Question: which of 9 aluminium-doped crystals reaches a maximum gap near the Fermi level of 0.554 eV, to within 0.080 eV? Candidates are run one after another with PBE in GPAW. The distance to the site's neighbours of every candidate is already known from earlier calculations:

\begin{tabular}{lrrr}
\hline
candidate & crystal structure & defect & mean distance to neighbours (Å) \\
\hline
ZnSe & zinc blende & Al-doped, cell of 32 atoms & 2.458 \\
GaInS3 & R32 & Al-doped, cell of 30 atoms & 2.461 \\
Si4Ge & Cm & Al-doped, cell of 30 atoms & 2.456 \\
GaAs & zinc blende & Al-doped, cell of 32 atoms & 2.484 \\
SiO2 & C2 & Al-doped, cell of 24 atoms & 1.761 \\
Si & diamond & Al-doped, cell of 32 atoms & 2.440 \\
Si3Ge2 & R3m & Al-doped, cell of 40 atoms & 2.459 \\
ZnGeO3 & R-3 & Al-doped, cell of 40 atoms & 1.939 \\
MgZn2CdS4 & R3m & Al-doped, cell of 32 atoms & 2.337 \\
\hline
\end{tabular}

Earlier results for aluminium-doped crystals show that those with a larger distance to the site's neighbours mostly have a smaller maximum gap near the Fermi level. This helps decide which candidate to try next. We start with Al-doped GaAs, which gives 0.238 eV. Too low. We move to a smaller distance to the site's neighbours and try Al-doped Si4Ge (2.456 Å), which gives 0.579 eV. That matches the target of 0.554 eV, so the search ends here.